A crystal is sought among 8 crystals of four elements whose effective hole mass lies within 0.04 mₑ of 0.81 mₑ. The candidates are calculated in turn with GLLB-SC, run in GPAW. The structures were not relaxed with the method used here but were obtained earlier with PBE+D3(BJ).

For each candidate, the table lists the band gap obtained in earlier calculations.

| candidate | band gap (eV) |
|---|---|
| HfSn3Se6S2 (P3m1) | 1.24 |
| Zr3HfSe7S (P3m1) | 0.76 |
| PtSnSe2S2 (C2/m) | 0.52 |
| Ca2SnPbF8 (P4mm) | 5.54 |
| ZrHf3Se3S5 (Pm) | 1.21 |
| Bi3SbTe3S3 (Pm) | 0.63 |
| W2Mo2TeSe7 (Pm) | 1.20 |
| SrPbAsI (Pmm2) | 1.00 |

The choice is guided by a trend seen in earlier results for crystals of four elements: where the band gap is larger, the effective hole mass is mostly larger.

We start with Zr3HfSe7S, which gives 0.35 mₑ. The result is below the target. The next candidate should have a larger band gap, and HfSn3Se6S2 (band gap 1.24 eV) gives 1.41 mₑ. From a linear estimate, the target corresponds to a band gap of roughly 0.97 eV. We therefore calculate SrPbAsI, whose band gap of 1.00 eV is nearest to this, and obtain 0.83 mₑ. With a result this close to 0.81 mₑ, this crystal is the one looked for, and the search is complete.